I had 12 crystals of space group C2 and wanted one with a mean nearest-neighbour distance of 1.6112 Å, give or take 0.0400 Å. Using MACE-MPA-0 in MACE, I calculated the mean nearest-neighbour distance for one candidate after another.

I started from the known mean atomic mass of each candidate:

| candidate | mean atomic mass (u) |
|---|---|
| Al3AsP2O12 | 23 |
| LaTa2AlO8 | 55 |
| Si3GeO8 | 24 |
| SiGe3O8 | 31 |
| Ti5NbC2N2 | 38 |
| SrAg4SnO4 | 70 |
| Hf3Si3N8 | 52 |
| CaMn2Si4O12 | 24 |
| LuScGe2O7 | 43 |
| MgZnCd2Hg2Te6 | 123 |
| CaFe2Si4O12 | 24 |
| TaNbAl6 | 54 |

Earlier results offer a useful hint for crystals of space group C2. Those with a higher mean atomic mass mostly also have a larger mean nearest-neighbour distance, so I chose with that in mind.

I started with Hf3Si3N8, which gives 1.8039 Å. That is too high, so next comes a crystal with a lower mean atomic mass: Ti5NbC2N2, with 38 u. It gives 2.0985 Å. With Ti5NbC2N2, the value went the wrong way despite the rule of thumb. Clearly the mean atomic mass is not the whole story, and the search continues. Since the value is too high, I chose Al3AsP2O12, with a mean atomic mass of 23 u, which is lower. The result is 1.6199 Å. That meets the target of 1.6112 Å, so this crystal is the one.